Which of 14 crystals with the antifluorite structure has a maximum zone-centre phonon frequency without LO shift of 100.40 cm⁻¹, within 7.00 cm⁻¹? You calculate the maximum zone-centre phonon frequency without LO shift for one candidate at a time with PET-OMAD-S in UPET. For each candidate we already know the volume per atom from previous calculations, as the table shows.

```
candidate  volume per atom (Å³)
Ag2Sn                     21.90
In2Au                     23.30
Cd2Si                     21.47
Ga2Pd                     17.12
Na2O                      14.17
Al2Cu                     15.66
Zn2Pt                     16.87
Rb2Se                     41.89
Mg2Pb                     26.51
Mg2Sb                     27.13
Mg2Ge                     21.43
Ca2Pb                     35.54
Na2Te                     31.80
Hg2Ge                     23.65
```

Past results for crystals with the antifluorite structure guide the search. In these crystals a larger volume per atom mostly means a lower maximum zone-centre phonon frequency without LO shift. First you compute Ga2Pd and get 180.65 cm⁻¹. The value is too high. Next is Mg2Sb, whose volume per atom of 27.13 Å³ is larger, and the result is 176.37 cm⁻¹. Too high, so you choose Ca2Pb, whose volume per atom is larger at 35.54 Å³. The calculation gives 156.31 cm⁻¹. To bring the value down, you take Rb2Se, with a larger volume per atom (41.89 Å³), and obtain 99.87 cm⁻¹. The value is close enough to 100.40 cm⁻¹, so this crystal is the answer.